At which strain along [11-20] under uniaxial stress does the maximum zone-centre phonon frequency without LO shift of BN (P-6m2) reach 1475.5 cm⁻¹, within 6.0 cm⁻¹? Calculations with LDA in CP2K 2026.2 answer this. Calculations can be done at -3, -1.5, 0, +1.5 and +3 % and at no other setting.

A first calculation at 0 % yields 1397.1 cm⁻¹.
With the value too low and the direction unknown after one run, the next run is at +3 %. It yields 1357.6 cm⁻¹.
Since the last step moved away from the target, the next run is at -1.5 %, on the opposite side, and yields 1438.0 cm⁻¹.
A straight line through the two latest results crosses the target near -3.6 %. The closest available setting is -3 %, and it yields 1477.1 cm⁻¹.
The result lies close enough to 1475.5 cm⁻¹, so the search stops after four runs.

The table below lists every run described above, in the order in which it was made.

| strain (%) | max. phonon at Γ, no LO shift (cm⁻¹) |
|---|---|
| 0 | 1397.1 |
| 3 | 1357.6 |
| -1.5 | 1438.0 |
| -3 | 1477.1 |